**Which strain along [1-100] under uniaxial stress gives the target volume per atom for InP (wurtzite)**

The target was a volume per atom of 26.302 Å³ for InP (wurtzite), with a tolerance of 0.020 Å³, and the setting to find was the strain along [1-100] under uniaxial stress. All runs used SevenNet-l3i5 in SevenNet 0.13.0. Only the settings -1.6, -0.8, 0, +0.8 and +1.6 % were available for runs, so I could not check anything in between.

I started at 0 %, which gave 26.459 Å³. Since stretching a crystal usually gives it more volume and the current value was too high, the next run went to −0.8 %. That run gave 26.352 Å³. That moved in the right direction but fell short, so I went further, to −1.6 %, which gave 26.244 Å³. In the end there was no suitable setting. The target of 26.302 Å³ fell between the results of −1.6 % and −0.8 %, adjacent settings whose values both lay outside the tolerance. The nearer one was −0.8 %, with 26.352 Å³, and a linear estimate placed the target near −1.17 %.